The question was which of 10 crystals that contain gallium had a band gap of 0.76 eV, within 0.02 eV. We calculated the band gap one candidate at a time, with PBE+D3(BJ) in GPAW.

We started from earlier results. The table gives the mean nearest-neighbour distance for each candidate.

| candidate | structure | mean nearest-neighbour distance (Å) |
|---|---|---|
| Al2Ga6Te3Se3S2 | Pm | 2.4712 |
| GaCuS2 | I-42d | 2.2943 |
| GaTlTeSe | P-6m2 | 2.6498 |
| MgGa4CdO8 | F-43m | 2.0248 |
| Al6Ga2Te3Se5 | Pm | 2.5086 |
| Ga6In2Te3Se5 | P3m1 | 2.5507 |
| Al5Ga3Te2Se3S3 | P3m1 | 2.4631 |
| Ga5InSe6 | Cm | 2.4860 |
| AlGa2In5Te3Se5 | Pm | 2.6185 |
| Ga4As3P | P-43m | 2.4238 |

The choice followed earlier results for crystals that contain gallium. In these, the band gap was mostly smaller where the mean nearest-neighbour distance was larger.

First came MgGa4CdO8. Its band gap was 2.20 eV.

That was too high. So a crystal with a larger mean nearest-neighbour distance came next: Al2Ga6Te3Se3S2, with 2.4712 Å. It gave 0.77 eV.

With 0.77 eV, Al2Ga6Te3Se3S2 was close enough to 0.76 eV. The search used two runs.